Goal for YSc2AlN4 (Cm): find the biaxial strain in the (100) plane at which its strain normal to the plane reaches 0.5 %, within 0.1 %. We calculate this with r2SCAN in VASP 6.6.1. The available settings are limited to -1.5, -0.75, +0.75 and +1.5 %, and the answer must be sought among these.

Starting point +0.75 %, result −0.3 %.
With the value too low and knowing that a crystal that is stretched in a plane usually gets thinner across it, we step over to −0.75 %. That run gives 0.3 %.
Going by a linear estimate, about −1.25 %. The nearest setting is −1.5 %, giving 0.6 %.
This falls within the tolerance of the target, and the search ends after three runs.

Here are all the runs from above, in the order they were made:

| strain (%) | normal strain (%) |
|---|---|
| 0.75 | −0.3 |
| −0.75 | 0.3 |
| −1.5 | 0.6 |